At which strain along [100] under uniaxial stress does the transverse strain of Al2Ga2As3P (Cm) reach -0.21 %, within 0.04 %? Calculations with r2SCAN in VASP 6.6.1 answer this. Values are available at -2, -1, +1 and +2 %. Other settings have no entries.

Run 1 is at -1 %. The result is 0.20 %. Because a crystal that is stretched in one direction usually shrinks across it, a value that is too high calls for a move to +1 %. The run with +1 % gives -0.19 %. The target is met within the tolerance. The search ends after two runs.